At what share of Mg replaced by Ca does the volume per atom of MgC2 (P4_2/mnm) come to 14.4 Å³, to within 0.2 Å³? I looked for it with PET-OMAD-S, run in UPET. Any run would have to use one of 0, 37.5, 62.5, 87.5 and 100 %.

At 0 %, the first result is 12.6 Å³.

Since the first run already used a setting at the end of the range, there was nowhere to go but back. Its value had been too low. I moved to 37.5 %. That run gives 14.3 Å³. That is within the tolerance, so the search stops here.